The goal is to find, among 12 crystals that contain boron, a crystal whose Debye temperature is 437.6 K to within 20.0 K. The Debye temperature was computed with r2SCAN in VASP 6.6.1, candidate by candidate. These are the mean nearest-neighbour distance values from earlier calculations, one per candidate:

| candidate | mean nearest-neighbour distance (Å) |
|---|---|
| GaBP2 (P3m1) | 2.082 |
| BaB6 (Pm-3m) | 1.953 |
| CrB2 (P6/mmm) | 1.917 |
| Mg3BN3 (P4/mmm) | 1.749 |
| HfB (rock salt) | 2.412 |
| ThLaRu6B4 (P6/mmm) | 2.352 |
| MoB3 (R-3m) | 1.872 |
| Y2HfB6 (R-3m) | 2.097 |
| YB2C2 (P4/mbm) | 1.753 |
| GaBP2 (P-4m2) | 2.113 |
| Al2BAsP2 (I-4m2) | 2.236 |
| B2AsP (P-4m2) | 2.000 |

Looking at earlier results for crystals that contain boron, those with a larger mean nearest-neighbour distance tend to have a lower Debye temperature. I used that to pick candidates. I started with YB2C2, which gives 825.7 K. That's above the target. Next is GaBP2 (P-4m2), whose mean nearest-neighbour distance is larger at 2.113 Å, and it gives 645.2 K. Since the result is above the target, I picked a crystal with a larger mean nearest-neighbour distance, HfB with 2.412 Å, and got 397.0 K. The linear estimate from the last two results is a mean nearest-neighbour distance of about 2.363 Å. ThLaRu6B4 comes closest among those left, with 2.352 Å, and gives 439.6 K. This one meets the target of 437.6 K, so the search ends here after four runs.